We want to find the share of Se replaced by Te at which the density of MgCdSeS (Pmm2) reaches 4.29 g/cm³, within 0.01 g/cm³. We answer this with calculations using PET-OMAD-S in UPET. The runs are limited to 0, 25, 50, 75 and 100 %.

The first run is at 100 %. It gives 4.35 g/cm³. The search started at one end of the range, and the result was too high. That leaves only the settings on one side. I chose 50 % for the next run. The result was 4.22 g/cm³. Fitting a straight line to the last two runs, we expect the target at about 77 %. We run at 75 %, as close as we can get. The result is 4.29 g/cm³. This is within the tolerance of the target, so the search ends.

All the runs described above are listed here in order.

```
share replaced (%)  density (g/cm³)
100                            4.35
50                             4.22
75                             4.29
```